Which biaxial strain in the (001) plane brings the density of Mn3Al (I4/mmm) to a set value?

At which biaxial strain in the (001) plane does the density of Mn3Al (I4/mmm) reach 6.612 g/cm³, within 0.008 g/cm³? You answer this with PBEsol calculations in CP2K 2026.2. For this task, you pick your runs from -2, -1, 0, +1 and +2 % and from nothing else.

Run one uses 0 % and returns 6.589 g/cm³.
The current value is too low. From physics we know that stretching a crystal usually lowers its density, so -1 % is the sensible next choice. It yields 6.628 g/cm³.
None of the available settings works. The results for -1 % and 0 % enclose the target of 6.612 g/cm³, and both lie outside the tolerance. Of the two, -1 % comes closest with 6.628 g/cm³. A linear estimate places the target at about -0.6 %.